## Crystals that contain magnesium screened by band gap

LDA calculations in Quantum ESPRESSO, done one candidate at a time, are used to find which of 11 crystals that contain magnesium has a band gap within 0.20 eV of 1.61 eV. From earlier calculations we already know the formation energy of every candidate, as the following table shows.

```
candidate,formation energy (eV/atom)
Mg2TiO4 (spinel),-3.251
SrMgScCd (P4mm),-0.164
MgSn2O5 (Cmcm),-2.220
MgSiO3 (R-3),-3.157
MgHgS2 (R3m),-0.870
MgSiO3 (Pbcn),-3.186
Mg4ZnO5 (Immm),-2.783
MgSiO3 (Pnma),-3.084
MgScAu2 (Heusler),-0.799
MgZn4CdS6 (R3m),-0.940
MgS (NiAs type),-1.571
```

Among crystals that contain magnesium, a higher formation energy has mostly gone with a smaller band gap in earlier results. This guides which candidate to try next.

1. MgSn2O5 is the first candidate. Its result is 2.07 eV.
2. The value is too high. MgS, whose formation energy is higher at -1.571 eV/atom, comes next and gives 3.26 eV.
3. MgS does not follow the rule of thumb, since its result lies further from the target. So the formation energy is not all that counts, and the search continues. Since the result is above the target, the next candidate should have a higher formation energy. We choose MgScAu2 (-0.799 eV/atom), which gives 0.00 eV.
4. We next take MgZn4CdS6, whose formation energy of -0.940 eV/atom is closest to the linear estimate of -1.180 eV/atom from the last two results. It gives 1.57 eV.

This crystal therefore meets the target of 1.61 eV, and the search is complete.